Target formation energy within crystals that contain scandium

Target: a formation energy of -3.30 eV/atom, within 0.10 eV/atom, among 11 crystals that contain scandium. Candidates are run one by one with r2SCAN in the unnamed plane-wave code. The table lists the mean nearest-neighbour distance of every candidate, taken from earlier calculations.

| candidate | mean nearest-neighbour distance (Å) |
|---|---|
| Sc2AlN3 (P-3m1) | 2.162 |
| SrSc2NbO6 (R32) | 2.007 |
| Sc3AlN4 (P4/mmm) | 2.119 |
| ScAlGaN3 (C2/c) | 2.067 |
| ScAlBi2O6 (P-6m2) | 2.046 |
| Sc3AlGaN5 (Cmcm) | 2.119 |
| ScTiO3 (R-3c) | 2.015 |
| NaScZn4As4 (P2/m) | 2.548 |
| ScAgO2 (R-3m) | 2.086 |
| Sc2GaC2 (I4/mmm) | 2.039 |
| LuSc3Al2Ga2O12 (R3) | 1.942 |

The choice is guided by earlier results for crystals that contain scandium: where the mean nearest-neighbour distance is larger, the formation energy is mostly higher as well. The search starts with Sc3AlN4, which gives -1.91 eV/atom. Too high. Next comes LuSc3Al2Ga2O12, with a smaller mean nearest-neighbour distance of 1.942 Å, giving -3.22 eV/atom. The match to -3.30 eV/atom identifies this crystal as the one sought. Two runs were made in all.